## Selecting among crystals of space group P-4m2 by elastic constant C11

Calculations with LDA in SIESTA are used to find, among 8 crystals of space group P-4m2, one whose elastic constant C11 is 230.3 GPa within 5.0 GPa. Candidates are taken one at a time.

Previous calculations give the volume per atom for each of the candidates. These values are set out in the table that follows.

```json
[
  {"candidate": "Pt2NCl", "volume per atom (Å³)": 14.655},
  {"candidate": "AlBP2", "volume per atom (Å³)": 15.600},
  {"candidate": "AlBN2", "volume per atom (Å³)": 7.884},
  {"candidate": "Mg2PbP2", "volume per atom (Å³)": 21.322},
  {"candidate": "Na2MgZnAs2", "volume per atom (Å³)": 20.229},
  {"candidate": "Ga2SbAs", "volume per atom (Å³)": 25.339},
  {"candidate": "AlBAs2", "volume per atom (Å³)": 17.893},
  {"candidate": "InBP2", "volume per atom (Å³)": 17.360}
]
```

Among crystals of space group P-4m2, a larger volume per atom has mostly gone with a lower elastic constant C11 in earlier results, and the choice of candidates is guided by this.

The search starts with AlBN2, which gives 602.5 GPa.

This is too high, so the next candidate has a larger volume per atom: Na2MgZnAs2, with 20.229 Å³. It gives 103.9 GPa.

A linear estimate based on the last two results puts the required volume per atom at about 17.099 Å³. The nearest candidate left is InBP2, with 17.360 Å³, and the calculation gives 184.7 GPa.

A straight line through the last two results puts the target at a volume per atom of about 15.741 Å³. Of the candidates left, AlBP2 comes closest (15.600 Å³), and it gives 229.5 GPa.

The crystal sought has therefore been found, after four runs.